This brief searches 12 crystals that contain zirconium for a bulk modulus of 101.35 GPa within 5.00 GPa. Candidates are calculated one by one with PET-MAD-S 1.6 in UPET.

Earlier calculations give the following formation energy for each candidate.

| candidate | structure | formation energy (eV/atom) |
|---|---|---|
| Zr2CdHgS6 | R32 | -1.216 |
| Zr2TiNbN4 | P-6m2 | -1.775 |
| Zr2NbSiN2 | Cm | -0.928 |
| Zr4HfCN4 | R3m | -1.817 |
| Zr3TeS2 | R32 | -1.503 |
| ZrHf3N4 | Pm-3m | -1.926 |
| Zr2HfTiN4 | Cccm | -1.940 |
| ZrTiSi2 | Pmn2_1 | -0.878 |
| ZrTiH2 | Pm | -0.405 |
| Zr5HfC3N3 | Cm | -1.426 |
| Zr3Si3N8 | Pm | -1.312 |
| ZrHf2C2N | P3m1 | -1.452 |

Among crystals that contain zirconium, a higher formation energy has mostly gone with a lower bulk modulus in earlier results. The choice follows this.

1. Starting with Zr2TiNbN4, the calculated bulk modulus is 239.66 GPa.
2. Too high, so the search moves to a higher formation energy and takes ZrTiH2, with -0.405 eV/atom. The result is 103.77 GPa.

That matches the target of 101.35 GPa within the tolerance, so this is the crystal looked for, found after two runs.